Of 11 crystals that contain oxygen, we looked for one with a basal-plane lattice thermal conductivity at 300 K of 11.3 W/(m K) to within 0.4 W/(m K), calculating the basal-plane lattice thermal conductivity at 300 K with PBEsol in VASP 6.6.1 for one candidate at a time.

Each candidate's transverse speed of sound, taken from earlier calculations, is given in the table.

```
candidate	structure	transverse speed of sound (km/s)
AlNO4	I-4	3.192
AlInO3	R32	3.892
AlInO3	R3m	3.919
Mg3Zn2O5	R-3m	4.316
BeSO4	I-4	3.687
CdSnO3	R-3	2.529
MgZn2O3	P-3m1	3.705
LaYO3	P3m1	2.528
SrAs2O6	P-31m	3.551
LiAlO2	P4_12_12	4.366
GeO2	P3_221	2.430
```

Earlier results for crystals that contain oxygen showed that those with a higher transverse speed of sound mostly had a higher basal-plane lattice thermal conductivity at 300 K, and this guided the choice.

First, AlInO3 (R32) was calculated and gave 8.8 W/(m K). The value fell short of the target, so we moved to a higher transverse speed of sound and took Mg3Zn2O5 (4.316 km/s), which gave 11.1 W/(m K). This was the crystal being looked for, and the search ended there.